For SrSnO3 (cubic perovskite), the density depends on the biaxial strain in the (111) plane. Runs with PBEsol in GPAW are used to find where it equals 6.21 g/cm³, within 0.02 g/cm³. Only the settings -1.5, 0, +1.5 and +3 % can be computed.

The search starts at -1.5 %, where the value is 6.45 g/cm³. The current value is too high. Since stretching a crystal usually lowers its density, the setting should move accordingly. The next run uses +1.5 %. Its value is 6.21 g/cm³. The tolerance is satisfied. The search therefore ends.